This search seeks the biaxial strain in the (100) plane for which Si2GeSn3N8 (Pm) has a volume per atom of 13.29 Å³, with a tolerance of 0.02 Å³. Each run is a PBEsol calculation performed in VASP 6.6.1. Calculations are available only at the following settings: -0.75, 0, +0.75 and +1.5 %.

At 0 %, the initial calculation yields 13.41 Å³.

So far the value is too high. It is known that stretching a crystal usually gives it more volume. The search therefore moves to -0.75 %, and the result is 13.29 Å³.

The result lies within the tolerance, so the search is concluded.